The aim of this search is to find the number of layers at which the electron affinity of WS2 (P6_3/mmc) reaches 3.995 eV, within 0.020 eV. Each setting is checked by a calculation with LDA in SIESTA. The available settings are 1, 2, 3 and 4 layers, and runs at any other setting are not possible.

At 3 layers, the starting point, the result is 4.354 eV. This is too high, and a single run does not show which way the setting should move, so a second run follows at 2 layers. It gives 4.255 eV. The last step moved the value in the right direction but not far enough, so the next run goes further, to 1 layer, and gives 4.005 eV. The value is close enough to the target, and the workflow ends the search at this point.